Goal: find among 10 sheets that contain tantalum one with a work function of 5.84 eV within 0.03 eV. Candidates are calculated one after another using PBEsol in SIESTA 5.4.2.

The mean nearest-neighbour distance of each candidate is known from earlier calculations. The table below lists them.

```
candidate,mean nearest-neighbour distance (Å)
TaWMo2Se8,2.556
TaSeS,2.505
TaWTe4,2.756
Ta3SeS5,2.476
Ta3Se5S,2.537
TaWSe4,2.567
TaBiSe4,2.634
TaWS4,2.422
TaMoSe4,2.568
TaBiTe2Se2,2.690
```

Known trend for sheets that contain tantalum: as mean nearest-neighbour distance rises, work function mostly falls. The choice of candidates follows this.

Starting candidate: TaSeS, with 5.69 eV. The value is too low, so the search moves to a smaller mean nearest-neighbour distance. Ta3SeS5 has 2.476 Å, and its result is 5.84 eV. This is the crystal that was looked for. The search ends here.